The density of Ba2BiSbO6 (Fm-3m) as a function of the biaxial strain in the (001) plane

For Ba2BiSbO6 (Fm-3m), the aim is a density of 7.30 g/cm³, within 0.02 g/cm³, and the quantity to be varied is the biaxial strain in the (001) plane. The calculations were carried out at the PBE level in VASP 6.6.1. Calculations are, however, available only at -1.2, 0, +1.2 and +2.4 %, so the answer must be drawn from these settings alone.

Starting at 0 %, one obtains 7.18 g/cm³. -1.2 % is the setting taken next. The reasoning is straightforward: the value is at present too low, and stretching a crystal usually lowers its density. At -1.2 % the calculation gives 7.30 g/cm³. The result lies within the tolerance, so no further runs are needed.